This search looks for a formation energy of −1.6153 eV/atom, within 0.0600 eV/atom, among 12 crystals that contain indium. Each candidate is calculated in turn, using PBEsol in Quantum ESPRESSO.

Earlier calculations give the volume per atom of every candidate. The values are listed below.

```
candidate,volume per atom (Å³)
Ga2InBAs4 (Pm),21.462
YAl2Ga2InN6 (C2),12.630
Sc3InN4 (P-6m2),13.484
Sc4InN5 (Immm),11.422
YAlInN3 (P2_1),14.134
AlIn2Sb2N (Imm2),24.347
AlGaInP3 (Cm),21.790
TaNbIn2O8 (P2),12.018
In2Pt3 (P6_3/mmc),18.441
GaInP2 (R-3m),18.301
GaIn2N3 (Pm),13.982
Ga3InAs2P2 (Cm),22.628
```

Earlier results for crystals that contain indium show that those with a larger volume per atom mostly have a higher formation energy. This guides the choice.

The search begins with AlGaInP3, which gives −0.3887 eV/atom.

The result is above the target. Next is GaIn2N3, whose volume per atom is smaller, at 13.982 Å³. It gives −0.1798 eV/atom.

The result for GaIn2N3 does not follow the rule of thumb. So volume per atom does not explain everything. The search continues. To bring the value down, Sc4InN5 (volume per atom 11.422 Å³, so smaller) is tried: −1.6371 eV/atom.

This crystal meets the target of −1.6153 eV/atom. The search ends here.